This section searches 13 crystals that contain sodium for a minimum direct gap of 3.0 eV ± 0.3 eV. Calculations use r2SCANh in VASP, one candidate at a time. Crystal structures were relaxed with PBEsol before these calculations. Each candidate is listed with its known mean atomic mass.

| candidate | structure | mean atomic mass (u) |
|---|---|---|
| NaHF2 | R-3m | 15 |
| NaPF6 | Fm-3m | 21 |
| Na2Te | antifluorite | 58 |
| Na2ScCuF6 | Fm-3m | 27 |
| Na2ScAgF6 | Fm-3m | 31 |
| NaLaTi2O6 | P4/mmm | 35 |
| NaI | CsCl type | 75 |
| NaAgB2H8 | P3m1 | 13 |
| NaSbF6 | Fm-3m | 32 |
| BaNaCeSbO6 | F-43m | 52 |
| Na2LiScF6 | Fm-3m | 21 |
| Na2S3 | Cmc2_1 | 28 |
| NaLiS | P6_3/mmc | 21 |

For crystals that contain sodium, earlier results indicate that the minimum direct gap is mostly smaller where the mean atomic mass is higher. Candidates are selected accordingly. The search starts with NaHF2, which gives 8.8 eV. Above target. A candidate with a higher mean atomic mass is taken: Na2Te, mean atomic mass = 58 u, giving 3.2 eV. This crystal is the one that was looked for.